Candidates for a given band gap among crystals of three elements

Among 13 crystals of three elements, a crystal with a band gap of 1.677 eV, within 0.070 eV, is sought. Candidates are calculated one after the other with RPBE in SIESTA 5.4.2. Relaxation of the crystal structures was carried out earlier with PBEsol. Each candidate is listed below with its mean atomic mass, which was known beforehand.

| candidate | structure | mean atomic mass (u) |
|---|---|---|
| MgCO3 | R-3c | 16.86 |
| Fe3Co2Pt7 | P-4m2 | 137.58 |
| LiCrO2 | C2/m | 22.73 |
| K2OsBr6 | Fm-3m | 83.09 |
| Si4PbC5 | P3m1 | 37.96 |
| HfSnS4 | P2_1 | 70.91 |
| Mg5TeS4 | R-3m | 37.74 |
| ScGaN2 | P4/mmm | 35.67 |
| InAg2Sn | P3m1 | 112.32 |
| Sc2ZnS4 | spinel | 40.50 |
| ScGaN2 | P-3m1 | 35.67 |
| TaNbC2 | P3m1 | 74.47 |
| ZrSiC2 | P3m1 | 35.83 |

In choosing candidates, use is made of earlier results for crystals of three elements, in which a smaller band gap was mostly found where the mean atomic mass was higher.

A first calculation was made for ZrSiC2, giving 0.672 eV. Since the result was too low, LiCrO2 was chosen next for its lower mean atomic mass of 22.73 u. A value of 1.641 eV was obtained. Since this crystal meets the target, it is taken as the result of the search, which required two runs.